### Tuning MnTe (Cmcm) to a wanted mean nearest-neighbour distance by varying the strain along [010] under uniaxial stress

To find the strain along [010] under uniaxial stress that brings the mean nearest-neighbour distance of MnTe (Cmcm) to 2.7359 Å (within 0.0004 Å), I ran a series of PBEsol calculations with GPAW. The choice is limited to -2.4, -1.2, 0, +1.2 and +2.4 %, so any answer has to be one of those.

A first calculation at +2.4 % comes out at 2.7279 Å. The first run already used the setting at the end of the range, and the value came out too low. That leaves only the settings on one side to try, so the next run was 0 %. It gave 2.7300 Å. The direction was right, but the change was too small. Going further, to -1.2 %, gives 2.7321 Å. A linear estimate from the last two runs says about -3.4 %. So the next run is at -2.4 %, the nearest available, giving 2.7360 Å. The result is within the tolerance around the target, which ends the search after four runs.